We determine, through calculations with PBE+D3 in CP2K, the pressure at which the change in volume per atom of Cd3Te2Se (P3m1) equals -8.29 % within 0.40 %. Runs were possible at 1.5, 3, 4.5 and 6 GPa and at no other settings, which limits the question to these points.

At 3 GPa, the initial run gives -5.96 %.
Since the value is too high and one point gives no direction, we try 4.5 GPa next, which yields -8.32 %.
This lies within the tolerance, so the search ends here.
Interpolated between the calculated settings, the point giving exactly -8.29 % lies at about 4.48 GPa.